Identifying a crystal with the target band gap among crystals that contain lead

Among 10 crystals that contain lead, we look for one with a band gap of 3.9 eV within 0.1 eV, calculating candidates one at a time with HSE06@PBE in GPAW 26.7.0. The structures had been relaxed with r2SCAN before these calculations. For all candidates, the mean atomic mass is known beforehand and listed below.

```
candidate,structure,mean atomic mass (u)
AlPb2BiO6,Fm-3m,75
Ba2PbO4,Pbam,78
PbZrO3,Pnma,69
Pb8Te6SeS,P-1,158
ZnSnPbSe4,I-4,101
PbZrO3,Cmcm,69
HgPbSe2,P3m1,141
LaTaPb2O6,C2/m,83
Cs3CdPb2F9,P-3m1,73
Pb8Se5S3,P2/m,134
```

For crystals that contain lead, earlier results indicate that the band gap is mostly smaller where the mean atomic mass is higher. This guides the choice.

For the first candidate, Pb8Se5S3, the band gap is 0.7 eV. A lower mean atomic mass should raise the result, so PbZrO3 (Pnma) (69 u) is calculated next, giving 3.8 eV. This result is within tolerance of the target, so this is the crystal sought.